### Choosing the pressure that gives Al6GaN7 (R3m) a target lattice parameter c

This search seeks the pressure for which the lattice parameter c of Al6GaN7 (R3m) equals 51.8429 Å within 0.0700 Å. All runs are PBEsol calculations in VASP. Only the settings 0, 5, 10 and 20 GPa are available for calculation.

A first calculation at 0 GPa gives 53.2828 Å.

The search has so far given a value that is too high. We used the fact that pressure usually shortens the lattice parameters to choose the next setting. That setting is 10 GPa. The result is 52.4789 Å.

A straight line through the last two runs reaches the target at about 17.9 GPa. The nearest available setting is 20 GPa, which gives 51.8025 Å.

The target is met within the tolerance. The search ends with this run.

The table below lists all runs described above in the order in which they were made.

```
pressure (GPa)    c (Å)
0               53.2828
10              52.4789
20              51.8025
```